We search 11 crystals of space group C2/m for a formation energy of -1.8445 eV/atom, allowing 0.0900 eV/atom. The formation energy of each candidate is computed separately with r2SCAN in VASP 6.6.1. Below is the mean nearest-neighbour distance of each candidate, as obtained in earlier calculations.

```
candidate,mean nearest-neighbour distance (Å)
Zr4TeSeN4,2.3220
TiNbSi4,2.4914
IrTe2,2.6414
Ca4RhIrO8,2.0753
Hf8C3N3,2.2338
Ag3SbTe4,2.8633
Cd4Te2SeS,2.8502
GaInO3,1.9736
Ba2LaTaO6,2.1816
Ba2Cu3AgO4,2.0030
Au2As3,2.4406
```

Among crystals of space group C2/m, a larger mean nearest-neighbour distance has mostly gone with a higher formation energy in earlier results, and the search uses this as a guide. The first result, for TiNbSi4, is -0.4690 eV/atom. Since the value is above the target, we turn to Ca4RhIrO8, with a smaller mean nearest-neighbour distance of 2.0753 Å. It returns -2.2620 eV/atom. Linear estimate from the last two results: a mean nearest-neighbour distance of about 2.1722 Å. The nearest remaining candidate, Ba2LaTaO6 at 2.1816 Å, gives -3.4258 eV/atom. Ba2LaTaO6 did not follow the expected trend: its result lies further from the target. Other factors besides the mean nearest-neighbour distance matter, and the search continues. Since the value is below the target, we turn to Au2As3, with a larger mean nearest-neighbour distance of 2.4406 Å. It returns -0.0623 eV/atom. A linear estimate from the last two results gives a mean nearest-neighbour distance of about 2.3034 Å. The closest remaining candidate is Zr4TeSeN4, at 2.3220 Å, which yields -1.7977 eV/atom. The result for Zr4TeSeN4, -1.7977 eV/atom, is close enough to -1.8445 eV/atom. That ends the search after five runs.